Search over biaxial strain in the (100) plane for a chosen in-plane stress of NbCoRu (Imma)

I search for the biaxial strain in the (100) plane that gives NbCoRu (Imma) an in-plane stress of 3.65 GPa (tolerance 0.70 GPa), calculating with PET-OMat-S in UPET 0.3.1. I can only run the calculations at -2, -1, +1 and +2 %.

Starting point: +2 %, giving 6.11 GPa. More stretching needs more tensile stress. With the current value too high, that points me to +1 %, and the run there gives 3.33 GPa. This is close enough to 3.65 GPa, and the search ends. Interpolating between runs places exactly 3.65 GPa near +1.12 %.